The task is to find, among 13 crystals that contain tantalum, one whose mean nearest-neighbour distance is 2.169 Å to within 0.020 Å. Each candidate is calculated in turn with PBE in CP2K.

To guide the search we use the mean atomic mass, already known for each candidate and listed below.

```
candidate   structure  mean atomic mass (u)
Ta4C3N           Fmm2                  96.7
YScTa2O8           P2                  52.0
TaCo2Ag        P4/mmm                 101.7
TaGe         P6_3/mmc                 126.8
TaNb4N5          C2/m                  62.3
TaW3            Fm-3m                 183.1
Sr2TiTaO6      P4/mmm                  50.0
LuTaS4          P-4m2                  80.7
TaAs2            C2/m                 110.3
TaNbMo2As4         Pm                  95.7
Y6TaNbO14        C2/m                  46.9
TaNbSiC           R3m                  78.5
Na2TaNbO6      P4/mmm                  41.6
```

We can use what is known about crystals that contain tantalum. In earlier results, those with a higher mean atomic mass mostly had a larger mean nearest-neighbour distance, and we choose the next candidate accordingly.

Our first calculation is for Sr2TiTaO6, with a result of 2.141 Å.

We fell short, so next comes YScTa2O8, whose mean atomic mass of 52.0 u is higher. Its result is 1.967 Å.

This is a reminder that mean atomic mass is only a guide. The result for YScTa2O8 went the wrong way, and the search goes on. To bring the result up, we pick a crystal with a higher mean atomic mass, namely LuTaS4 at 80.7 u. The calculation gives 2.533 Å.

A straight line through the last two results puts the target at a mean atomic mass of about 62.2 u. Of the candidates left, TaNb4N5 comes nearest, with 62.3 u, and it gives 2.167 Å.

This crystal is the one we were looking for, since its result lies within the tolerance of the target.